The target is a uniaxial stress of -2.689 GPa for Ga5InAs2N4 (Cm), within 0.300 GPa. I varied the strain along [010] under uniaxial stress and calculated each setting with MACE-MPA-0 in MACE 0.3.16. Any run would have to use one of -3, -1.5, +1.5 and +3 %.

The first run, at +3 %, gives 2.586 GPa. The current value is too high. The relevant fact here is that more stretching needs more tensile stress. Following it, the next setting is -1.5 %. That run gives -1.270 GPa. A linear estimate through the last two runs points to about -3.2 %. -3 % is the nearest setting available, and it gives -2.517 GPa. This is close enough to -2.689 GPa. The search ends after three runs.